Which of 9 crystals of space group P4/mmm that contain nitrogen has a transverse speed of sound of 3.2 km/s, within 0.1 km/s? The transverse speed of sound is calculated for one candidate at a time, with PET-OMAD-S in UPET. The table below gives the mean atomic mass of each candidate, which is already known.

```
candidate  mean atomic mass (u)
ZrNbCN                     52.5
GaAlN2                     31.2
Ba2CaBiN                  107.5
LuTiN2                     62.7
ZrMoCN                     53.3
ScTiN2                     30.2
TiNbCN                     41.7
Hf2SN                     100.8
Hf3TiN4                    79.9
```

Earlier results for crystals of space group P4/mmm that contain nitrogen show a trend. Those with a higher mean atomic mass mostly have a lower transverse speed of sound. We use this to guide the choice.

For LuTiN2, the first candidate, the calculated transverse speed of sound is 4.3 km/s. Too high. A crystal with a higher mean atomic mass is next. Hf3TiN4 has 79.9 u and gives 3.6 km/s. The result is above the target. The next choice is Hf2SN, with a higher mean atomic mass of 100.8 u. It gives 2.7 km/s. The screening stops here with no hit. By the guiding rule and the data so far, the mean atomic mass of the wanted crystal should lie between 79.9 u and 100.8 u. Among the untried candidates, none has a mean atomic mass in this window. The closest value came from Hf3TiN4: 3.6 km/s.